Calculations with PBEsol in SIESTA were performed for one candidate at a time, to identify which of 14 crystals of space group I-42d has a minimum direct gap of 1.3 eV within 0.1 eV. Prior to these calculations, the crystal structures were relaxed with PBE. Each candidate is listed below with its mean atomic mass, which was available before the search.

```
candidate	mean atomic mass (u)
LiBS2	20
TiSi2N4	23
Cd2SiO4	45
Mg2SiO4	20
ZrSi2N4	29
MgGeP2	40
AuBS2	68
Zn2SiO4	32
AgBS2	46
CuBS2	35
ScCuSe2	67
AlCuS2	39
MgSnP2	51
HfSi2N4	42
```

Among crystals of space group I-42d, a higher mean atomic mass has mostly gone with a smaller minimum direct gap in earlier results, and the selection was made accordingly.

For AgBS2, the first candidate, the calculated minimum direct gap is 2.2 eV.

Too high. Moving to a higher mean atomic mass, the next candidate is ScCuSe2 (67 u), which yields 1.3 eV.

For ScCuSe2, the calculated value of 1.3 eV meets the target, and the search ends after two runs.